**Biaxial strain in the (001) plane as a control on the volume per atom of FeW (Cmmm)**

For FeW (Cmmm), the question is which biaxial strain in the (001) plane yields a volume per atom of 13.420 Å³ within 0.030 Å³. Calculations with EAM, carried out in LAMMPS 22 Jul 2025, provide the answer. No settings other than -3.6, -2.4, -1.2 and 0 % were considered in the runs.

Starting at 0 %, the result is 13.827 Å³. The current value is too high, and the physics offers a clear guide here: stretching a crystal usually gives it more volume. Following this, the search turns to -2.4 %, where the value is 13.435 Å³. With the result now inside the tolerance, the search ends. It required two runs in all.